# Picking a crystal by its static permittivity from crystals that contain phosphorus

Among 13 crystals that contain phosphorus, we want one whose static permittivity comes to 8.93, within 0.40. The calculations use r2SCAN in the unnamed code, one candidate at a time.

From earlier calculations we already know the band gap of each candidate. Here they are:

```
candidate    structure  band gap (eV)
Cd2SiGeAsP3         P1          1.413
Al4AsP3           Amm2          1.681
ZrP2S6          P4_2/m          1.904
Zn2Si2AsP3          C2          1.492
GaInP2          Pmn2_1          1.458
CaSiP2           I-42d          1.644
Mg3P2            P-3m1          1.643
AlGaIn2P4           Cm          1.655
MgZnSiGeP4         I-4          1.583
Li4Zn4As3P       P-43m          1.374
Ga3AsP2           P3m1          1.635
Mg2Ge2AsP3          C2          1.662
Zr2AsP3S12          Pm          1.698
```

Here is a helpful pattern from earlier results: among crystals that contain phosphorus, the static permittivity mostly falls as the band gap rises. So we let the band gap guide our choice.

The first candidate is Zn2Si2AsP3, which gives 11.56. Since the result is too high, the next candidate should have a larger band gap. We take MgZnSiGeP4 (1.583 eV) and get 11.11. The value is above the target. We move to a larger band gap and pick Mg2Ge2AsP3, with 1.662 eV, which gives 10.99. Too high. So we look for a larger band gap and choose Zr2AsP3S12, at 1.698 eV. Its result is 9.34. We are above the target, which points to a larger band gap. The next candidate is ZrP2S6, with a band gap of 1.904 eV, and it gives 8.83. This crystal meets the target of 8.93, so no more candidates need to be checked. In total the search took five runs.